The biaxial strain in the (0001) plane required for a prescribed strain normal to the plane in SiGe5Sn3C9 (P31m)

I ask at which biaxial strain in the (0001) plane the strain normal to the plane of SiGe5Sn3C9 (P31m) reaches -0.823 %, within 0.090 %, and answer this with SevenNet-0 calculations in SevenNet. For this question I was limited to -2, -1, +1 and +2 %.

I start at -2 % and obtain 1.055 %. At this point my result was too high. It is known that a crystal that is stretched in a plane usually gets thinner across it, so the next setting I chose was +1 %, and it yielded -0.452 %.

Drawing a straight line through the two most recent results, I place the target at about +1.7 %. The calculation at +2 %, the closest setting available, yields -0.844 %. This is close enough to -0.823 % to meet the tolerance, and I stopped there.

The following table collects these runs in the order I made them.

\begin{tabular}{lr}
\hline
strain (\%) & normal strain (\%) \\
\hline
-2 & 1.055 \\
1 & -0.452 \\
2 & -0.844 \\
\hline
\end{tabular}